### Selecting from bismuth-doped crystals on the basis of change in volume per atom

From a pool of 13 bismuth-doped crystals, one candidate at a time is calculated with MACE-MPA-0 in MACE 0.3.16, with the goal of finding a change in volume per atom of 4.005 % to within 0.200 %.

Previously computed values of the distance to the site's neighbours are collected for all candidates in the following table.

```
candidate   crystal structure                                                              defect  mean distance to neighbours (Å)
Mg3ZnO4                  Cmmm                                          Bi-doped, cell of 48 atoms                           2.3343
CdSe              zinc blende                                          Bi-doped, cell of 32 atoms                           2.8941
MgSe                 wurtzite                                          Bi-doped, cell of 72 atoms                           2.7683
Sr2RuO4                I4/mmm                                          Bi-doped, cell of 35 atoms                           2.2495
GeSn3O8                  Immm                                          Bi-doped, cell of 24 atoms                           2.1925
Al2CdS4                spinel                                          Bi-doped, cell of 28 atoms                           2.6426
SiGeO4                 I4_1md                                          Bi-doped, cell of 36 atoms                           2.0843
Si3GeSn2N8                 Pm                                          Bi-doped, cell of 28 atoms                           2.1387
SiGe                     Imm2                                          Bi-doped, cell of 32 atoms                           2.7044
Si3Ge2Sn                 P3m1  Bi-doped, +1% biaxial strain in the (0001) plane, cell of 24 atoms                           2.6753
BeSiN2                 Pna2_1                                          Bi-doped, cell of 64 atoms                           2.1472
Zr3HfO8                  Pmm2                                          Bi-doped, cell of 24 atoms                           2.2873
GeNi2O4                spinel                                          Bi-doped, cell of 28 atoms                           2.3266
```

Among bismuth-doped crystals, previous calculations show that a larger distance to the site's neighbours generally accompanies a smaller change in volume per atom. The selection is informed by this correlation.

1. The initial calculation, for Bi-doped Si3Ge2Sn, returns a change in volume per atom of 1.047 %.
2. As this falls short of the target, a crystal with a smaller distance to the site's neighbours is chosen next: Bi-doped Zr3HfO8, with 2.2873 Å, which gives 3.982 %.

As this matches the target within the tolerance, the crystal sought has been found and the search terminates.